Finding the share of Mg replaced by Zn that gives MgO (rock salt) a chosen volume per atom

The question is which share of Mg replaced by Zn brings the volume per atom of MgO (rock salt) to 9.927 Å³, within 0.030 Å³. Calculations with SevenNet-l3i5 in SevenNet answer it. The available settings are 0, 25, 50, 75 and 100 %. No others can be run.

The search starts at 75 %. The result is 10.085 Å³. The result lies above the target. With one point, the trend is unknown. The next run, at 25 %, gives 9.791 Å³. The linear estimate from the last two runs is about 48 %. The closest setting on offer is 50 %. The result is 9.945 Å³. The value falls inside the tolerance. The search took three runs in all.